At which share of Pt replaced by Ir does the density of states near the Fermi level of CoPt (P4/mmm) come to 1.25 states/eV per atom, within 0.01 states/eV per atom? This is answered with calculations in VASP, using PBEsol. We can run calculations at the following settings only: 0, 6.25, 12.5 and 25 %.

A first calculation at 0 % yields 1.19 states/eV per atom. The first run was made at a setting at one end of the range, and its value was too low, so only settings on one side remain. The next run therefore uses 6.25 %, which gives 1.22 states/eV per atom. By a linear estimate, the target lies at about 12.5 %. We take the nearest available setting, 12.5 %. The result is 1.27 states/eV per atom. The search ends without a match. The target 1.25 states/eV per atom falls between the results of the neighbouring settings 6.25 % and 12.5 %. Neither lies within the tolerance. The best of the two is 12.5 %, at 1.27 states/eV per atom. Interpolating linearly, the target would be reached near 10.0 %.